The goal: among 12 crystals of space group P4/mmm, find a heat capacity at 300 K of 23.08 J/(K·mol of atoms). Within 0.20 J/(K·mol of atoms) is fine. The heat capacity at 300 K comes from PBEsol, run in VASP, candidate by candidate.

First, the mean atomic mass. We already have it for all of them:

```json
[
  {"candidate": "Sc2SbP", "mean atomic mass (u)": 60.7},
  {"candidate": "La2PTe", "mean atomic mass (u)": 109.1},
  {"candidate": "K2PtBr4", "mean atomic mass (u)": 84.7},
  {"candidate": "Na2HF", "mean atomic mass (u)": 16.5},
  {"candidate": "ZrHfB2", "mean atomic mass (u)": 72.8},
  {"candidate": "CoNiSi4", "mean atomic mass (u)": 38.3},
  {"candidate": "Mg4SiGe", "mean atomic mass (u)": 33.0},
  {"candidate": "Cd3SnS4", "mean atomic mass (u)": 73.0},
  {"candidate": "Sr2CaSbN", "mean atomic mass (u)": 70.2},
  {"candidate": "TiTaC2", "mean atomic mass (u)": 63.2},
  {"candidate": "ZnAlRh2", "mean atomic mass (u)": 74.5},
  {"candidate": "Sr2CaBiN", "mean atomic mass (u)": 87.7}
]
```

For crystals of space group P4/mmm, a higher mean atomic mass mostly goes with a higher heat capacity at 300 K. That is what earlier results show. So it guides our choice.

First candidate: Cd3SnS4. Result: 24.87 J/(K·mol of atoms). Above target. Next is Sc2SbP, whose mean atomic mass is lower, at 60.7 u. We get 23.75 J/(K·mol of atoms). That's above the target. We go for a lower mean atomic mass: Mg4SiGe, with 33.0 u. Result: 23.21 J/(K·mol of atoms). Good. This is the crystal we wanted.